The task is to find, among 10 crystals that contain indium, a crystal whose formation energy is −0.35 eV/atom to within 0.04 eV/atom. Candidates are computed one by one with PBEsol in VASP 6.6.1.

We already have the volume per atom for each candidate from previous calculations:

```json
[
  {"candidate": "Ga4InSb4As", "structure": "R3m", "volume per atom (Å³)": 28.6},
  {"candidate": "In5Sb4N", "structure": "R3m", "volume per atom (Å³)": 30.6},
  {"candidate": "GaIn5Sb3As2P", "structure": "Pm", "volume per atom (Å³)": 29.9},
  {"candidate": "InCdGe", "structure": "half-Heusler", "volume per atom (Å³)": 24.5},
  {"candidate": "Li2InPt", "structure": "F-43m", "volume per atom (Å³)": 15.6},
  {"candidate": "Sc5In2N7", "structure": "I4/mmm", "volume per atom (Å³)": 11.6},
  {"candidate": "K2InTlSe2O2", "structure": "Pmm2", "volume per atom (Å³)": 26.3},
  {"candidate": "In8Te3SeS4", "structure": "Cmm2", "volume per atom (Å³)": 27.1},
  {"candidate": "Al2GaInSb3As", "structure": "Pm", "volume per atom (Å³)": 28.8},
  {"candidate": "MgInSe2I", "structure": "P2/m", "volume per atom (Å³)": 28.4}
]
```

Among crystals that contain indium, a larger volume per atom has mostly gone together with a higher formation energy in earlier results, and we use this to choose.

For the first candidate, K2InTlSe2O2, the calculation gives −0.90 eV/atom. The value is below the target, so we turn to a crystal with a larger volume per atom. For In5Sb4N, at 30.6 Å³, the result is 0.15 eV/atom. Fitting a straight line to the last two results gives a volume per atom of about 28.6 Å³ for the target. The best match left is Ga4InSb4As, with 28.6 Å³, and it gives −0.11 eV/atom. A linear estimate based on the last two results suggests a volume per atom of about 26.8 Å³. We therefore calculate In8Te3SeS4, whose volume per atom of 27.1 Å³ is the nearest remaining, and find −0.34 eV/atom. The search is therefore over: this crystal meets the requirement.